Calculations with PBEsol, run in VASP, were set up to find the pressure at which the maximum zone-centre phonon frequency without LO shift of BaZrN2 (P4/nmm) reached 759.80 cm⁻¹, give or take 3.00 cm⁻¹. Only a fixed set of settings was available for the simulations: 0, 4, 8, 12 and 16 GPa.

A first calculation at 0 GPa yielded 705.68 cm⁻¹. Since the first run, at one end of the settings, had landed too low, the remaining candidates all lay on one side of it. The calculation at 8 GPa followed and returned 742.91 cm⁻¹. Drawing a straight line through the two latest results suggested about 11.6 GPa. The nearest setting, 12 GPa, gave 758.34 cm⁻¹. That was close enough to 759.80 cm⁻¹, and the search ended after three runs.

All of these runs are collected in the following table, in the order they were carried out.

```
pressure (GPa)  max. phonon at Γ, no LO shift (cm⁻¹)
0                                             705.68
8                                             742.91
12                                            758.34
```